The goal is to find the share of Si replaced by Ga that gives Si5Ge7 (C2) a lattice parameter a of 12.633 Å, within 0.003 Å. Calculations with PET-OMat-S in UPET are used for this. We were limited to runs at 0, 6.67, 10 and 20 %.

The first calculation is at 0 %. The result is 12.582 Å. The first result, taken at the outermost setting, was under the target. The search can only move one way from there, so 6.67 % followed, giving 12.605 Å.

A straight line through the last two runs reaches the target at about 14.8 %. The nearest available setting is 10 %. It gives 12.614 Å. Following a straight line through the last two points, the target lies near 17.0 %. The next run is therefore at 20 %. It gives 12.633 Å. The target of 12.633 Å is met within the tolerance. The search took four runs.